Search over number of layers for a chosen minimum direct gap of CdCl2 (R-3m)

The minimum direct gap of CdCl2 (R-3m) was to be brought to 3.487 eV, within 0.020 eV, by choosing the number of layers. Each run used LDA in Quantum ESPRESSO. Before these calculations, the structures were relaxed with r2SCAN+D3(BJ). Runs were possible only at 1, 2, 3 and 5 layers.

The first run, at 5 layers, gave 3.303 eV.
An initial value below the target, obtained at the limit of the range, left settings on only one side to try. Next was 2 layers: 3.478 eV.
As this lay within the tolerance, the search stopped here, having used two runs.